Using VASP 6.6.1 with PBE, a series of runs is made to locate the biaxial strain in its plane at which the ionisation energy of WSe2 (single layer) matches 5.053 eV to within 0.007 eV. The set of permitted settings is limited to -1, 0, +1 and +2 %, and any run must use one of these.

A first calculation at 0 % returns 5.093 eV.
That is too high, but which way to go is not yet known from one run. A trial at +2 % gives 5.189 eV.
Fitting a straight line to the last two results puts the target at roughly -0.8 %. The closest setting that can be used is -1 %, and it gives 5.050 eV.
The target is reached to within tolerance, and the search ends.